The question was which of 8 crystals of space group R3m comes to a minimum direct gap of 1.247 eV, within 0.060 eV. I calculated the minimum direct gap one candidate at a time with SCAN in VASP 6.6.1. For the structures, I took the ones previously relaxed with PBEsol.

For every candidate the mean atomic mass was already available, as the table below shows.

\begin{tabular}{lr}
\hline
candidate & mean atomic mass (u) \\
\hline
CdPbTeSe & 131.55 \\
AlIn3As3P & 78.40 \\
AlGa3As3P & 61.49 \\
Cd2SeS & 83.96 \\
Al2Ga5As6P & 63.08 \\
Mg2SeS & 39.91 \\
YAlB2N4 & 24.19 \\
Si6SnC7 & 26.52 \\
\hline
\end{tabular}

For crystals of space group R3m, earlier results show the mean atomic mass and minimum direct gap mostly move in opposite directions: where the mean atomic mass is higher, the minimum direct gap is mostly smaller. That guided the choice.

The search began with Cd2SeS, at 1.081 eV.

That is too low, so next I took a crystal with a lower mean atomic mass: AlIn3As3P, whose mean atomic mass is 78.40 u. It gave 0.548 eV.

Contrary to the rule of thumb, AlIn3As3P took the value further from the target, which shows that the mean atomic mass does not decide everything. The search went on nonetheless. Being too low, the result pointed to a crystal with a lower mean atomic mass. That was AlGa3As3P, at 61.49 u, with a result of 1.259 eV.

That matches 1.247 eV, so this crystal is the one the search was after.